Searching crystals that contain zinc for a target band gap

This record asks which of 12 crystals that contain zinc has a band gap of 4.07 eV, to within 0.08 eV. The band gap is calculated for one candidate at a time with PBE0@PBE in GPAW. The crystal structures had been relaxed beforehand with PBEsol, not with the method used for these calculations.

The table below gives the known mean atomic mass for every candidate.

| candidate | structure | mean atomic mass (u) |
|---|---|---|
| Zn4TeSe3 | P-43m | 78.25 |
| Mg2Zn3CdSe6 | P3m1 | 69.25 |
| ZnSiS3 | Cc | 37.93 |
| Zn2Cd4Te5Se | Pmm2 | 108.11 |
| Zn2AlIn3O8 | R-3m | 45.01 |
| ZnCdSe2 | P3m1 | 83.93 |
| Zn2SiGeN4 | Pc | 35.94 |
| Zn6CdHgS8 | P3m1 | 60.11 |
| Zn3CdS4 | Pm | 54.60 |
| ZnSnO3 | C2/m | 46.42 |
| ZnCd3Te4 | P3m1 | 114.13 |
| Mg2ZnCdO4 | P3m1 | 36.30 |

The choice was guided by earlier results for crystals that contain zinc: where the mean atomic mass is higher, the band gap is mostly smaller.

The search begins with ZnSnO3, whose band gap comes out at 3.33 eV.

With the result too low, the next choice is Zn2SiGeN4, which has a lower mean atomic mass (35.94 u). The calculation gives 4.81 eV.

On a linear estimate the target corresponds to a mean atomic mass of about 41.18 u. Among those left, ZnSiS3 lies closest with 37.93 u. Its result is 4.29 eV.

With the result too high, the next choice is Zn2AlIn3O8, which has a higher mean atomic mass (45.01 u). The calculation gives 4.02 eV.

This crystal is therefore the one sought, and the search ends here.